**Searching crystals of four elements for a chosen maximum zone-centre phonon frequency without LO shift**

We looked among 12 crystals of four elements for one whose maximum zone-centre phonon frequency without LO shift came to 522 cm⁻¹, within 20 cm⁻¹, calculating one candidate after another with PET-MAD-S 1.6 in UPET.

Below are the candidates together with their mean nearest-neighbour distance, as found in earlier calculations.

| candidate | structure | mean nearest-neighbour distance (Å) |
|---|---|---|
| GaIn3Te2Se2 | C2 | 2.710 |
| Al2InSb2As | Cm | 2.573 |
| TiGe2SnO8 | Cmm2 | 1.907 |
| Ge4Sb2IBr | Cm | 2.838 |
| Zn2Cd2HgSe5 | P3m1 | 2.552 |
| TaNb2CN2 | P3m1 | 2.227 |
| Y2ScZn8In | Pmm2 | 2.678 |
| Cd2HgSeS2 | P3m1 | 2.579 |
| Zn5Cd5Se8S2 | Cm | 2.480 |
| BaPd2CS | P4mm | 2.444 |
| TiWCO | R3m | 2.085 |
| YHfCu2Si4 | P4mm | 2.547 |

This rule held for crystals of four elements in earlier results: those with a larger mean nearest-neighbour distance mostly had a lower maximum zone-centre phonon frequency without LO shift. It shaped the order of the search.

The calculation for Al2InSb2As, the first candidate, gave 335 cm⁻¹.

That was too low, so the next candidate had a smaller mean nearest-neighbour distance: BaPd2CS, with 2.444 Å. It gave 409 cm⁻¹.

Joining the last two results with a straight line suggested a mean nearest-neighbour distance near 2.247 Å. TaNb2CN2, at 2.227 Å, was the nearest remaining choice and gave 710 cm⁻¹.

The search ended without a match. Judging by the results so far and the rule that had guided the search, the crystal we wanted should have had a mean nearest-neighbour distance between 2.227 Å and 2.444 Å, yet none of the untried candidates fell in that range. The closest result, after three runs, was that of BaPd2CS, at 409 cm⁻¹.